This section determines the thickness of a film with (100) faces for which the mean nearest-neighbour distance of BaIrGe (P4/nmm) is 2.714 Å within 0.002 Å. All runs use MACE-MPA-0 in MACE. Runs are available at 4.2, 6.3, 8.4 and 10.5 Å and at no intermediate or further settings.

At 6.3 Å, the first calculation gives 2.701 Å. The result is too low. A second run at 8.4 Å is needed to see the direction of the change and gives 2.703 Å. Continuing in the same direction to 10.5 Å gives 2.714 Å, as the previous step was too short. The result is within the tolerance, which ends the search. In total, three runs were needed.